This search concerns 10 crystals of space group Imm2 that contain sulfur, of which one with a maximum zone-centre phonon frequency without LO shift within 8.00 cm⁻¹ of 360.65 cm⁻¹ is to be found. Each candidate is evaluated separately in VASP with PBEsol. The table below lists the volume per atom of the candidates, as determined in earlier calculations.

```
candidate,volume per atom (Å³)
In2Se2S,27.7
Ga2Se2S,23.5
Cd3TeSeS,28.9
ZnCd2Hg2S5,23.9
MgHg2Te2S,30.5
Cd2HgSeS2,26.1
MgZn2S3,20.3
Mg4CdSe4S,25.8
Zn2BeSe2S,19.5
Al2Se2S,23.7
```

The choice of candidates is guided by earlier results for crystals of space group Imm2 that contain sulfur, in which a larger volume per atom mostly goes with a lower maximum zone-centre phonon frequency without LO shift.

1. ZnCd2Hg2S5 was calculated first and yielded 292.45 cm⁻¹.
2. As the last result is too low, MgZn2S3, with a smaller volume per atom (20.3 Å³), was calculated next and gave 360.99 cm⁻¹.

The result lies within the tolerance, and the crystal is taken as the one that was looked for.